Using HSE06+D3(BJ) in the unnamed code, we calculate the band gap of 8 crystals that contain arsenic one after the other until one reaches 1.20 eV within 0.04 eV. The crystal structures used here come from an earlier relaxation with PBEsol. For every candidate the mean atomic mass is already known. The table gives it.

| candidate | mean atomic mass (u) |
|---|---|
| Ga5SbAs2P2 (Imm2) | 68.22 |
| GaIn2As3 (P3m1) | 87.35 |
| Ga3In2AsN4 (P1) | 56.98 |
| Ba8As4H2O (I4/mmm) | 94.42 |
| In5SbAs2P2 (Imm2) | 90.77 |
| Zr4As4C (I4/mmm) | 75.18 |
| Al5SbAs2P2 (Imm2) | 46.85 |
| Ga3In2As5 (C2) | 81.34 |

The choice of the next candidate follows a trend seen in earlier results for crystals that contain arsenic: a higher mean atomic mass mostly comes with a smaller band gap.

We take Zr4As4C first and obtain a band gap of 0.00 eV. Too low a value calls for a lower mean atomic mass. With 46.85 u, Al5SbAs2P2 fits, and its calculation yields 1.56 eV. The last two results, joined by a straight line, point to a mean atomic mass of about 53.39 u. Of the candidates left, Ga3In2AsN4 (56.98 u) comes closest, and its calculation returns 1.21 eV. This crystal matches the target 1.20 eV and ends the search after three runs.